### Finding the biaxial strain in the (111) plane that gives KF (rock salt) the minimum direct gap we want

Our task is to find the biaxial strain in the (111) plane at which KF (rock salt) has a minimum direct gap of 6.425 eV, within 0.010 eV. We shall do this by running r2SCAN calculations in Quantum ESPRESSO. Note for beginners: the structures were not relaxed with the same method. That step was done beforehand with PBE. Runs are possible at 0, +1.2, +2.4 and +3.6 %, and at no other settings in between or beyond these.

The first run, at 0 %, gives 6.584 eV. Our first run sat at one end of the range of settings, and the value it gave was too high. The only way forward is towards the other end, so we try +2.4 % next and obtain 6.420 eV.

This lies within the tolerance, so the search is finished after two runs. For the record, interpolation between the runs puts exactly 6.425 eV at about +2.33 %.